Here the search runs over crystals, not settings: 11 crystals of space group Fm-3m, each calculated in turn with MACE-MPA-0 in MACE, until one has an elastic constant C44 of 35.2 GPa within 4.0 GPa.

We start from the mean nearest-neighbour distance values of the candidates, which come from earlier calculations:

| candidate | mean nearest-neighbour distance (Å) |
|---|---|
| LaYSc2O6 | 2.1904 |
| Ba2AlRuO6 | 2.1487 |
| KScTi2O6 | 2.0912 |
| Ba2AlOsO6 | 2.1542 |
| CaGe2PbO6 | 2.0909 |
| Ba2TaAlO6 | 2.1690 |
| HfNbPb2O6 | 2.2262 |
| Cs2KScH6 | 2.3425 |
| Cs2SnCl6 | 2.7714 |
| Au3Sn | 2.9505 |
| LiHf2BiO6 | 2.2198 |

We can use a trend from earlier results: in crystals of space group Fm-3m, a larger mean nearest-neighbour distance usually comes with a lower elastic constant C44. We start with Cs2SnCl6. Its elastic constant C44 comes out as 5.4 GPa. Too low. We pick a crystal with a smaller mean nearest-neighbour distance, Cs2KScH6 (2.3425 Å), and get 12.5 GPa. The result is below the target, so we move to a smaller mean nearest-neighbour distance. The crystal LiHf2BiO6, at 2.2198 Å, gives 47.5 GPa. From the last two results, a linear estimate gives a mean nearest-neighbour distance of about 2.2629 Å. We take HfNbPb2O6, the nearest remaining crystal at 2.2262 Å, and get 36.6 GPa. So this is the crystal we wanted, found after four runs.